Here we look for a biaxial strain in the (0001) plane that brings the strain normal to the plane of Ba2LaTaO6 (R-3) to −1.0 %. The tolerance is 0.2 %. The runs use PBEsol in GPAW 26.7.0. Keep the available settings in mind. They are -2, -1, +1 and +2 %, and nothing in between.

The first run, at −2 %, gives 2.5 %.

With the value too high, we look to what we know: a crystal that is stretched in a plane usually gets thinner across it. This points to +1 %, which gives −1.0 %. That is within the tolerance, so the search stops here.